### The maximum zone-centre phonon frequency without LO shift of crystals that contain tellurium and the choice of a candidate

The aim is to find, among 9 crystals that contain tellurium, one with a maximum zone-centre phonon frequency without LO shift of 183 cm⁻¹ within 9 cm⁻¹. Candidates are calculated one at a time with MACE-MPA-0 in MACE 0.3.16. The following table lists the mean atomic mass of each candidate, which is already known.

```
candidate,mean atomic mass (u)
Sn2Te3S (R-3m),108.7
LaYCu2Te2O2 (P4mm),80.3
AlAuTeSe (P4/nmm),107.6
HfWTe8 (P422),138.3
Ga2Cu2TeS3 (C2),61.3
Ba3ZnP2Te (P4/mmm),95.3
Pb4TeSeS2 (I-4m2),137.4
LiBTe2 (R3m),68.2
CaTiTeO2 (P4/mmm),49.5
```

Among crystals that contain tellurium, a higher mean atomic mass has in earlier results mostly gone with a lower maximum zone-centre phonon frequency without LO shift. The search makes use of this.

Starting with Ba3ZnP2Te, the result is 407 cm⁻¹.

The value lies above the target. The next candidate has a higher mean atomic mass: HfWTe8, at 138.3 u, which gives 150 cm⁻¹.

A straight line through the last two results puts the target at a mean atomic mass of about 132.8 u. Of the candidates left, Pb4TeSeS2 comes nearest (137.4 u), and it gives 185 cm⁻¹.

With the target at 183 cm⁻¹, this result is close enough, and the search concludes with this crystal.